Using r2SCAN in VASP 6.6.1, I searched for the biaxial strain in the (001) plane at which ZrHfSi3 (Cc) has a mean nearest-neighbour distance of 2.5693 Å, within 0.0020 Å. Keep in mind that calculations could only be done for -3.6, -2.4, -1.2 and 0 %.

The first run, at 0 %, gives 2.5739 Å. Given that stretching a crystal usually moves its atoms apart and that the result is too high, -1.2 % is next. That run returned 2.5689 Å. Close enough: the result is within tolerance, and two runs were needed in total.